In this exercise we look for the pressure at which SnSiO4 (Pmmm) has a minimum direct gap of 2.4 eV, within 0.1 eV. The calculations are done with PBE in VASP. Runs are available only at 0, 5, 10 and 20 GPa, and no intermediate settings may be used.

Our first run is made at 0 GPa, and it gives 1.4 eV. With the first setting taken from one end of the range, the value it gives is too low, and so the search can only continue in one direction. Moving on to 10 GPa, we obtain 1.9 eV. The straight line through the two latest runs meets the target at about 20.0 GPa. Taking the nearest available setting, 20 GPa, we find 2.4 eV. Since this is close enough to the target of 2.4 eV, no further runs are needed.